We searched for the thickness of a film with (110) faces that brought the band gap of InN (zinc blende) to 0.371 eV, within 0.040 eV, using WC calculations in Quantum ESPRESSO. The geometries came from an earlier relaxation with PBE. Runs could be carried out only at 3.6, 7.1, 10.7 and 14.3 Å.

We started at 7.1 Å, which gave 0.601 eV.

This came out too high, but one run alone did not show the direction, so a second run followed at 14.3 Å, giving 0.274 eV.

Because the runs at 7.1 Å and 14.3 Å lay on either side of the target, the calculation was repeated at 10.7 Å, between them, giving 0.386 eV.

This met the requirement, and no further runs were made.